The task is to find the pressure for which the density of WMoP2Cl2 (P-6m2) equals 7.329 g/cm³, allowing 0.030 g/cm³. Runs are done with PBE+D3(BJ) in GPAW. Possible settings for the runs: 0, 1.5, 3 and 6 GPa only.

Run 1, at 0 GPa, gives 6.826 g/cm³.

As the value is too low and pressure raises the density, the search moves to 1.5 GPa. This gives 6.976 g/cm³.

From a linear estimate the target lies at about 5.0 GPa. The run at 6 GPa, as near as is available, gives 7.345 g/cm³.

This is close enough to 7.329 g/cm³, so the search ends here, after three runs.